Which of 9 crystals that contain caesium has a band gap of 2.20 eV, within 0.07 eV? To find out, the band gap is calculated for one candidate at a time with PBE in CP2K 2026.2. It should be kept in mind that the geometries come from a prior relaxation with r2SCAN. The mean atomic mass is already known for every candidate, and the table below lists it.

```
candidate     structure  mean atomic mass (u)
Cs2TiCl6          Fm-3m                    58
Cs2PtI6           Fm-3m                   136
CsRb3Pt2Cl12      P-4m2                    67
CsCu2Cl3           Cmcm                    61
Cs3CuS         P6_3/mmc                    99
CsLiS          P6_3/mmc                    57
CsRb3Au4          Im-3m                   147
Cs2Se              Pnma                   115
CsAlSiO4           P6_3                    36
```

Since earlier results for crystals that contain caesium show that a higher mean atomic mass mostly goes with a smaller band gap, the mean atomic mass of each candidate serves as a guide in choosing which one to try. We start with CsRb3Pt2Cl12, for which the calculation gives 1.84 eV. The result falls short of the target. We therefore choose CsLiS, with its lower mean atomic mass of 57 u, and the calculation gives 2.21 eV. This is within the tolerance around the target of 2.20 eV, so the crystal sought has been found.